**Determination of the pressure yielding a specified mean nearest-neighbour distance for BAs (zinc blende)**

The question is at which pressure the mean nearest-neighbour distance of BAs (zinc blende) comes to 2.079 Å, within 0.003 Å. It was answered by calculations with PBEsol using CP2K. Runs are restricted to the settings 0, 3, 6, 9 and 12 GPa.

The calculation at 3 GPa, the first of the series, gave 2.065 Å.
Because pressure usually brings the atoms closer together, a value that is too low indicates on which side the next setting should lie. Accordingly, 0 GPa was tried, with a result of 2.080 Å.
With this, the target was reached to within the tolerance after two runs in total.